A target mean nearest-neighbour distance among crystals that contain niobium

The question is which of 10 crystals that contain niobium has a mean nearest-neighbour distance of 2.601 Å, within 0.030 Å. I calculated the mean nearest-neighbour distance with LDA in VASP, one candidate at a time. Here are the candidates with their known mean atomic mass:

<table>
<tr><th>candidate</th><th>structure</th><th>mean atomic mass (u)</th></tr>
<tr><td>NbVCN</td><td>R3m</td><td>42.5</td></tr>
<tr><td>Ti2NbWO8</td><td>Pm</td><td>41.7</td></tr>
<tr><td>LiNbO3</td><td>R-3</td><td>29.6</td></tr>
<tr><td>Nb3Al2GaN8</td><td>Pm</td><td>36.7</td></tr>
<tr><td>NaNbSeS</td><td>P-6m2</td><td>56.7</td></tr>
<tr><td>TiNbCN</td><td>R3m</td><td>41.7</td></tr>
<tr><td>CsLiNb2S6</td><td>R32</td><td>51.8</td></tr>
<tr><td>HfNb2CN2</td><td>I4/mmm</td><td>67.4</td></tr>
<tr><td>ZrNbPb2O6</td><td>P4/mmm</td><td>69.5</td></tr>
<tr><td>NbAlPtRu</td><td>P4mm</td><td>104.0</td></tr>
</table>

The earlier results for crystals that contain niobium point to a trend: a higher mean atomic mass mostly goes along with a larger mean nearest-neighbour distance. That's what guides the choice here.

The first candidate is Nb3Al2GaN8, and its mean nearest-neighbour distance comes out at 1.864 Å. That's too low, so next is a crystal with a higher mean atomic mass: NbAlPtRu, at 104.0 u. It gives 2.601 Å. This crystal fits 2.601 Å, which means the search is over after two runs.